Which crystal, of 12 crystals that contain lutetium, reaches a band gap of 1.229 eV, within 0.200 eV? Candidates are calculated singly with r2SCAN in GPAW. All geometries come from an earlier relaxation with PBE.

Candidates with their known mean atomic mass:

```
candidate  structure  mean atomic mass (u)
LuSc2AlO6         R3                  38.8
Lu2Se2S        P-6m2                 108.0
LuScF6         P-3m1                  41.7
LuInAu2      Heusler                 170.9
KLuS2           R-3m                  69.5
NaLuO2      I4_1/amd                  57.5
LuH2Cl        P6/mmm                  53.1
LuScO3           R32                  53.6
La2LuYO6        P3m1                  63.8
LuGaO3           R32                  58.5
La2LuAlO6         R3                  57.6
LuYO3           P3m1                  62.4
```

In earlier results for crystals that contain lutetium, mean atomic mass and band gap mostly move in opposite directions. A candidate with a higher mean atomic mass is therefore expected to have a smaller band gap. For LuGaO3, the first candidate, the band gap comes out as 3.321 eV. The result exceeds the target, so a crystal with a higher mean atomic mass follows. KLuS2, with 69.5 u, gives 2.763 eV. A linear estimate from the last two results gives a mean atomic mass of about 99.7 u. The closest remaining candidate is Lu2Se2S, with 108.0 u. It gives 1.282 eV. This crystal meets the target of 1.229 eV, and the search ends after three runs.